The target is a band gap of 4.25 eV for Sr3Hf2SnO9 (P-3m1), with a tolerance of 0.02 eV. We vary the biaxial strain in the (0001) plane and compute each setting with WC in SIESTA. We first relax all structures with PBEsol and then run the calculations on them. Runs are possible only at -1.6, -0.8, 0, +0.8 and +1.6 %, and the search therefore stays within this set.

We start at 0 % and obtain 4.20 eV. The result falls short of the target. We test -0.8 % to learn which way the value moves and get 4.25 eV. This lies within the tolerance, and the search ends after two runs.